In this part I wanted to find out which of 11 crystals that contain strontium has a longitudinal speed of sound of 6.3 km/s, within 0.1 km/s. I calculated the longitudinal speed of sound for one candidate at a time with MACE-MPA-0 in MACE.

Since the mean atomic mass was already available for all candidates, I collected it in this table.

<table>
<tr><th>candidate</th><th>mean atomic mass (u)</th></tr>
<tr><td>SrHgPCl (Pmm2)</td><td>89</td></tr>
<tr><td>SrCaSn2O6 (Fm-3m)</td><td>46</td></tr>
<tr><td>SrAs2O6 (P-31m)</td><td>37</td></tr>
<tr><td>Sr3CaZn2N4 (Amm2)</td><td>49</td></tr>
<tr><td>BaSrAs4O12 (P2/m)</td><td>40</td></tr>
<tr><td>Ba2SrSn3O9 (P-3m1)</td><td>57</td></tr>
<tr><td>SrTi2PbO6 (Cmcm)</td><td>49</td></tr>
<tr><td>Sr6Li2SbAsO12 (R-3)</td><td>42</td></tr>
<tr><td>SrZrSeO2 (P4/mmm)</td><td>58</td></tr>
<tr><td>SrSc4PbO8 (Amm2)</td><td>43</td></tr>
<tr><td>SrHfSe3 (cubic perovskite)</td><td>101</td></tr>
</table>

My choice was guided by a trend in earlier results for crystals that contain strontium: those with a higher mean atomic mass mostly have a lower longitudinal speed of sound.

1. I started with SrHgPCl, which gave 2.7 km/s.
2. The value was too low. I therefore picked SrAs2O6, with a lower mean atomic mass of 37 u, and got 6.2 km/s.

That meets the target of 6.3 km/s within the tolerance, so this is the crystal I wanted, found after two runs.